The share of P replaced by As at which the Young's modulus of TaP (I4_1md) reaches 325.26 GPa, within 3.00 GPa, is determined from calculations with PBEsol in VASP. Only the settings 0, 25, 50, 75 and 100 % could be sampled in the runs.

A first run at 50 % gives 294.48 GPa. The result falls short of the target. The direction of change cannot be inferred from one run alone, so a second run is made at 25 %. It gives 309.51 GPa. The change moved the result towards the target without reaching it, so the setting is advanced further to 0 %. This gives 326.29 GPa. The target value, 325.26 GPa, is thus reached within the tolerance, and the search was stopped. An interpolation between the runs places the exact value of 325.26 GPa at about 1.5 %.